Which of the 10 films with (11-20) faces that contain germanium reaches an ionisation energy of 4.58 eV, within 0.03 eV? We answer this by calculating candidates one at a time with LDA in VASP. The crystal structures were relaxed beforehand with PBE, a different method from the one used for these values.

For each candidate, the band gap is known from previous calculations, as listed below.

```
candidate       crystal structure              film  band gap (eV)
Si2Ge(11-20)                 P3m1   3.9 Å, H-capped          2.039
GeTe(11-20)                   R3m            16.9 Å          0.635
GeSn3(11-20)                 P3m1   4.5 Å, H-capped          2.086
SiGe(11-20)                 P-3m1  11.9 Å, H-capped          0.821
Ge3Sn(11-20)                  R3m   8.5 Å, H-capped          0.551
Si2GeSn(11-20)               P3m1   8.2 Å, H-capped          1.279
SiGe2Sn(11-20)                R3m   8.4 Å, H-capped          0.842
Ge(11-20)                     R-3  12.5 Å, H-capped          0.211
GePb3C2(11-20)               P3m1             6.0 Å          0.185
Ge2Sn(11-20)                P-3m1   8.6 Å, H-capped          0.495
```

We let earlier results guide the search. For films with (11-20) faces that contain germanium, those with a larger band gap have mostly shown a higher ionisation energy.

For the first candidate, Si2GeSn(11-20), the result is 4.89 eV.

The result is above the target, which points to a crystal with a smaller band gap. Next is SiGe(11-20) (0.821 eV), giving 4.59 eV.

The result lies close enough to 4.58 eV, which makes this crystal the one we wanted. The search ended after two runs.